Search of crystals of space group I-42m for a target mean nearest-neighbour distance

Objective: identify which of 15 crystals of space group I-42m has a mean nearest-neighbour distance of 2.432 Å, within 0.020 Å. The mean nearest-neighbour distance is calculated with PBEsol in VASP, one candidate at a time.

Each candidate's mean atomic mass is available in advance, as listed:

```
candidate	mean atomic mass (u)
KYNb2O6	40.98
Li2HgSiTe4	94.12
MnAg2SnS4	64.70
CdCu2GeS4	55.05
Cu2HgI4	119.33
Cu2ZnSnSe4	78.38
Mo3P	79.71
Zn2GaCuTe4	96.80
NaScRu2O6	36.61
SrZr2PbO6	57.33
Hf4SiGe3S4	90.68
NaMg2AlSe4	51.81
SrEuTi2O6	43.13
Cu3AsS4	49.23
HfMnCu2S4	61.09
```

Guide for crystals of space group I-42m: a higher mean atomic mass mostly means a larger mean nearest-neighbour distance, according to earlier results.

The first candidate is SrEuTi2O6, with a mean nearest-neighbour distance of 2.073 Å.

Since the value falls short of the target, Mo3P is chosen next for its higher mean atomic mass of 79.71 u. Result: 2.454 Å.

From a straight line through the two latest results, the target corresponds to a mean atomic mass of about 77.60 u. The next candidate is Cu2ZnSnSe4, at 78.38 u, with a result of 2.420 Å.

This crystal satisfies the requirement, so no further candidates are checked. Total: three runs.